**Which of the crystals that contain tungsten has the linear thermal expansion coefficient at 300 K we want?**

Which of 10 crystals that contain tungsten has a linear thermal expansion coefficient at 300 K of 8.37 ×10⁻⁶/K, within 0.30 ×10⁻⁶/K? I calculate the linear thermal expansion coefficient at 300 K with PET-OMAD-S in UPET, one candidate at a time.

Here is the bulk modulus of each candidate, as known from previous calculations.

```
candidate	structure	bulk modulus (GPa)
V3W	Fm-3m	195.97
WMo3	P4/mmm	268.93
TaW7	Im-3m	279.72
WAs	I4_1md	212.07
KW3	Fm-3m	172.74
WPbO4	I4_1/a	69.95
Ni4W	I4/m	240.06
Ni8WMo	P4/m	234.73
WSn3O8	Immm	145.91
NbW3	Fm-3m	257.51
```

For crystals that contain tungsten, a higher bulk modulus has mostly gone with a smaller linear thermal expansion coefficient at 300 K in earlier results, and this guides my choice.

Starting with WMo3, I find 5.38 ×10⁻⁶/K.

Too low. The next candidate should have a lower bulk modulus, so I pick V3W (195.97 GPa), which gives 7.69 ×10⁻⁶/K.

The last two results, joined by a straight line, point to a bulk modulus of about 174.49 GPa. I pick KW3, the nearest remaining candidate with 172.74 GPa, which gives 10.04 ×10⁻⁶/K.

At this point I have to report that the search found nothing. From the rule I followed and the results collected, the bulk modulus of the wanted crystal should lie between 172.74 GPa and 195.97 GPa. No candidate still on my list has a bulk modulus in that range. For comparison, the closest result was V3W's, 7.69 ×10⁻⁶/K.